We looked for the number of layers at which the band gap of WS2 (P6_3/mmc) comes to 1.133 eV, give or take 0.050 eV. All runs were done with PBE+D3(BJ) in VASP. Keep in mind that results exist only at 1, 2, 3 and 5 layers.

The first run, at 5 layers, gives 1.007 eV.

At the end of the range, the first run gave a value that is too low. That leaves settings on one side only. Next is 2 layers, which gives 1.371 eV.

Somewhere between 2 layers and 5 layers the target is reached. A run at 3 layers, in that range, gives 1.149 eV.

This hits the target. The setting is 3 layers, with a value of 1.149 eV, found in three runs.